Using LDA in Quantum ESPRESSO, we calculate the maximum zone-centre phonon frequency without LO shift of one candidate at a time, looking among 13 crystals that contain lead for one that gives 604.6 cm⁻¹ within 30.0 cm⁻¹.

The following table collects the volume per atom of each candidate from earlier calculations.

| candidate | structure | volume per atom (Å³) |
|---|---|---|
| BaTi2PbO6 | Fm-3m | 12.015 |
| BaZr2PbO6 | Cm | 14.232 |
| Pb2SeS | R-3m | 26.156 |
| TaNi2Pb | Heusler | 14.472 |
| PbF2 | fluorite | 16.337 |
| BaZr2PbO6 | Cmmm | 13.996 |
| Sc3AlPb | Pm-3m | 24.791 |
| ZrPbSeO2 | P4/mmm | 18.119 |
| AuPb2 | I4/mcm | 24.481 |
| Sc3GaPb | Pm-3m | 24.009 |
| BaPb3 | Cu3Au type | 30.624 |
| HfPbO3 | cubic perovskite | 13.621 |
| CdPb2S3 | P-3m1 | 22.786 |

Earlier results tell us something helpful about crystals that contain lead: those with a larger volume per atom mostly have a lower maximum zone-centre phonon frequency without LO shift. We let this guide the search.

We start with PbF2. The calculation gives 260.8 cm⁻¹. Too low. The next candidate should have a smaller volume per atom, so we take BaTi2PbO6, at 12.015 Å³, and get 793.3 cm⁻¹. If the volume per atom and the result were linked by a straight line, the target would sit at about 13.547 Å³. We choose HfPbO3, whose volume per atom of 13.621 Å³ is closest, and get 604.3 cm⁻¹. This crystal matches the target closely enough, and the search is complete.